The aim is a density of 5.21 g/cm³ for MgGeO3 (Cmcm), within 0.02 g/cm³. The biaxial strain in the (010) plane required is searched for with rigid-ion Morse in LAMMPS. Calculations are available for -2, -1, 0, +1 and +2 % only.

Starting at 0 %, a value of 5.12 g/cm³ is obtained. The result is too low, and stretching a crystal usually lowers its density. The next setting is therefore -2 %, for which 5.28 g/cm³ is obtained. A linear estimate from the last two runs places the target at about -1.1 %, so the nearest available setting, -1 %, is used. It gives 5.20 g/cm³. This result lies within the tolerance, so no further runs are made.